Screening crystals of space group Amm2 for a target mean nearest-neighbour distance

Using Tersoff in LAMMPS, the mean nearest-neighbour distance is calculated for candidates from 8 crystals of space group Amm2 in turn until one lies within 0.0100 Å of 2.4233 Å. The candidates and their known mean atomic mass are as follows.

| candidate | mean atomic mass (u) |
|---|---|
| Si5Ge3 | 44.79 |
| SiGe7 | 67.06 |
| SiGe | 50.36 |
| SiC | 20.05 |
| Si3Ge5 | 55.93 |
| Si15Ge | 30.87 |
| Si7C | 26.08 |
| Si7Ge | 33.65 |

In earlier results for crystals of space group Amm2, the mean atomic mass and the mean nearest-neighbour distance mostly rise together: a higher mean atomic mass comes with a larger mean nearest-neighbour distance. This is used to select candidates.

Starting with Si7C, the result is 2.1178 Å. The value falls short of the target, so the search moves to a higher mean atomic mass. SiGe, at 50.36 u, gives 2.3816 Å. Fitting a straight line to the last two points gives a target mean atomic mass near 54.20 u. Si3Ge5, with 55.93 u, is the nearest candidate left and gives 2.3974 Å. On a linear estimate, the target corresponds to a mean atomic mass of about 65.06 u. Among the candidates not yet tried, SiGe7 is closest with 67.06 u. Its result is 2.4253 Å. This crystal is the one that was looked for, and the search ends here.